### Search for the biaxial strain in the (010) plane that sets the band gap of Cs2Pb2Br5Cl (Fmm2)

The aim is to find the biaxial strain in the (010) plane at which Cs2Pb2Br5Cl (Fmm2) has a band gap of 1.591 eV, within 0.008 eV. The band gap is calculated with PBEsol in VASP. Calculations are available only at -2.4, -1.6, -0.8 and 0 %.

The search begins at 0 %, with a result of 1.685 eV.
Settings on only one side remain after the first run, at an extreme setting, returned a value that is too high. Running -0.8 % next gives 1.638 eV.
A straight line through the two latest runs meets the target at roughly -1.60 %. The next run is therefore at -1.6 %, the nearest available setting, giving 1.588 eV.
The target value 1.591 eV is reached within the tolerance, which ends the search.